## Search over biaxial strain in the (0001) plane for a target mean nearest-neighbour distance in Al2O3 (R-3c)

At which biaxial strain in the (0001) plane does the mean nearest-neighbour distance of Al2O3 (R-3c) come to 1.8846 Å, within 0.0020 Å? The question was answered with PET-OMat-S+D3(BJ) calculations carried out in UPET. Runs are available at -2, -1, 0, +1 and +2 % and at no other settings, which means the setting in question can only be one of these.

The search begins at 0 %, where the result is 1.8617 Å. It is known that stretching a crystal usually moves its atoms apart. With the current value too low, this pointed the search toward +2 %, and the run there gave 1.8842 Å. This satisfies the tolerance, and the search is complete.